### Finding the shear strain between [010] and [001] that gives Zr5HfN6 (C2/m) the wanted mean nearest-neighbour distance

We want the shear strain between [010] and [001] that brings the mean nearest-neighbour distance of Zr5HfN6 (C2/m) to 2.2580 Å, allowing 0.0010 Å either way. Calculations with PBEsol in VASP settle this. We can only run the calculation at 0, +1.5, +3 and +4.5 %.

Our first run is at +1.5 % and gives 2.2497 Å. That is too low, and one run does not tell us which way to go, so we try a second run at +3 %. It gives 2.2418 Å. From a straight line through the two latest points, the target should lie near -0.1 %. At 0 %, the nearest available setting, we get 2.2574 Å. That is inside the tolerance for a target of 2.2580 Å, so we stop after three runs.